### Surface energy across films with (11-20) faces and the search for a target value

Using PET-OMAD-S in UPET 0.3.1, the surface energy of 14 films with (11-20) faces is calculated one at a time until one comes to 0.8 J/m², within 0.1 J/m². For reference, these are the mean nearest-neighbour distances of the candidates, known from earlier calculations:

```
candidate,crystal structure,film,mean nearest-neighbour distance (Å)
MoN(11-20),WC type,8.5 Å,2.10
Ga2InBiAs2(11-20),P3m1,8.6 Å,2.55
Cd2TeSe(11-20),P3m1,4.4 Å,2.62
Al2Ga2InAs5(11-20),R3m,4.1 Å,2.43
VN(11-20),WC type,8.2 Å,1.97
SrMg2N2(11-20),P-3m1,3.6 Å,2.11
CsCd4As3(11-20),R-3m,9.0 Å,2.77
MgSiN2(11-20),P3m1,6.2 Å,1.76
HfNbCN(11-20),R3m,7.9 Å,2.13
GaInAsP(11-20),P3m1,8.3 Å,2.41
OsMo(11-20),WC type,5.5 Å,2.58
In5As3N2(11-20),R3m,5.9 Å,2.32
MoC(11-20),WC type,5.8 Å,2.07
Al2AsP(11-20),R3m,4.0 Å,2.34
```

For films with (11-20) faces, earlier results suggest that the mean nearest-neighbour distance and the surface energy mostly move in opposite directions: a larger mean nearest-neighbour distance tends to mean a lower surface energy. I chose the candidates with this in mind. The first candidate was Ga2InBiAs2(11-20), with a surface energy of 0.3 J/m². That is too low, so the next candidate has a smaller mean nearest-neighbour distance: Al2Ga2InAs5(11-20), with 2.43 Å. It gave 0.6 J/m². A straight line through the last two results puts the target at a mean nearest-neighbour distance of about 2.35 Å. Of the candidates left, Al2AsP(11-20) comes nearest, at 2.34 Å, and it gave 0.8 J/m². That matches the target of 0.8 J/m² within the tolerance, so this is the crystal I was looking for. It took three runs to find it.